Calculations with PET-OMat-S in UPET were run one candidate at a time to find which of 11 crystals that contain barium gives an elastic constant C44 of 71 GPa within 3 GPa. The volume per atom of each candidate was already known from earlier calculations and is listed below.

| candidate | structure | volume per atom (Å³) |
|---|---|---|
| Ba2NbInO6 | P4/mmm | 15.02 |
| BaHfCCl | R3m | 21.04 |
| BaNa2BrN | P4/mmm | 25.89 |
| Ba2TaRuO6 | P4/mmm | 13.77 |
| Ba2VAsO6 | P4/mmm | 13.37 |
| BaSrHf2Pd4Bi4 | R3m | 27.19 |
| Ba2TaAlSe6 | P4/mmm | 26.89 |
| Ba2MnHgO4 | P4/mmm | 19.61 |
| Ba2TaAlO6 | P4/mmm | 13.24 |
| BaLa3As3S | P-6m2 | 35.22 |
| Ba2Pd4Si3P | P4mm | 20.21 |

Among crystals that contain barium, earlier data showed volume per atom and elastic constant C44 mostly moving in opposite directions: a larger volume per atom usually meant a lower elastic constant C44. Candidates were picked accordingly.

A first calculation for Ba2MnHgO4 returned 9 GPa. To bring the value up, a smaller volume per atom was needed. Ba2TaAlO6, at 13.24 Å³, was calculated and returned 120 GPa. By linear estimate, the target corresponded to a volume per atom of about 16.05 Å³. Ba2NbInO6 was the closest remaining match at 15.02 Å³ and gave 70 GPa. This crystal satisfied the criterion, and the search was closed.